The strain along [11-20] under uniaxial stress at which Al3As2P (P3m1) reaches the wanted minimum direct gap

In this part we want to find the strain along [11-20] under uniaxial stress at which the minimum direct gap of Al3As2P (P3m1) reaches 1.89 eV, within 0.01 eV. To answer this we ran calculations with PBE in GPAW. Our choice was restricted to the settings we could actually run, which were -3, -2, -1 and 0 %.

The first run, at 0 %, gives 1.94 eV. The value from the first run, at the extreme setting, was too high. With only one direction left to go, we moved on to -1 %. This run gave 1.93 eV. Since the last step helped but did not reach the target, we continued to -2 %, which gives 1.89 eV. We stopped here, since this result is within the tolerance. In total the search took three runs.